The question is which of 11 crystals of space group R-3m has a volume per atom of 19.390 Å³. A tolerance of 0.600 Å³ is allowed. Each candidate is calculated one at a time with rev-vdW-DF2 in CP2K. The table below lists the known mean atomic mass of each candidate.

```
candidate  mean atomic mass (u)
GeSe                      75.80
TaVC2                     63.98
Al2Cu5Rh                  59.33
TaS2                      81.69
Pb2SeS                   131.36
YGaN2                     46.66
Sn4P3                     81.11
ZrTiGe2                   71.09
Sn2SeS                    87.11
In3BN4                    51.41
Ge2SeS                    64.07
```

The choice rests on earlier results for crystals of space group R-3m. There, a higher mean atomic mass mostly comes with a larger volume per atom.

1. YGaN2 is calculated first. Its volume per atom is 12.200 Å³.
2. The result lies below the target. So we move to a higher mean atomic mass. ZrTiGe2, with 71.09 u, gives 19.043 Å³.

The result meets 19.390 Å³. So this crystal is the answer.